Which of 14 crystals with the antifluorite structure has a minimum direct gap of 5.38 eV within 0.08 eV? Candidates calculated in turn with G0W0@LDA using ABINIT. Structures relaxed beforehand with PBEsol.

Mean atomic mass is available for every candidate:

```
candidate	mean atomic mass (u)
Li2Se	31.0
K2S	36.8
Na2O	20.7
Na2Te	57.9
K2Te	68.6
Rb2Se	83.3
Be2C	10.0
Rb2S	67.7
K2O	31.4
Rb2Te	99.5
Li2Te	47.2
Na2S	26.0
Mg2Si	25.6
Li2O	10.0
```

Guide for the search: in earlier results for crystals with the antifluorite structure, minimum direct gap mostly falls as mean atomic mass rises, a higher mean atomic mass going with a smaller minimum direct gap. Start with Na2Te: 3.37 eV. Below target, so lower mean atomic mass next: Na2O, mean atomic mass 20.7 u, gives 4.07 eV. To bring the result up, Be2C is calculated next, with a lower mean atomic mass of 10.0 u. It gives 5.42 eV. This crystal fits. No further candidates checked.